## Determination of the strain along [010] under uniaxial stress that yields a target volume per atom in Ge3SnO8 (Immm)

The target is a volume per atom of 10.08 Å³ for Ge3SnO8 (Immm), within 0.01 Å³. The corresponding strain along [010] under uniaxial stress is located by a sequence of rigid-ion Morse calculations in LAMMPS 22 Jul 2025. Within the present scheme, calculations are possible exclusively at -2.4, -1.2, 0, +1.2 and +2.4 %.

At 0 %, the first calculation yields 10.04 Å³.

The current value is too low. It is known that stretching a crystal usually gives it more volume. The search therefore moves to +2.4 %, which yields 10.17 Å³.

A straight line through the last two runs reaches the target at about +0.7 %. The nearest available setting, +1.2 %, gives 10.10 Å³.

The search ends without a suitable setting. Although 10.08 Å³ lies between the results for the adjacent settings 0 % and +1.2 %, both fall outside the tolerance. The nearer result is that for +1.2 %, 10.10 Å³, and a straight line between the two reaches the target at about +0.8 %.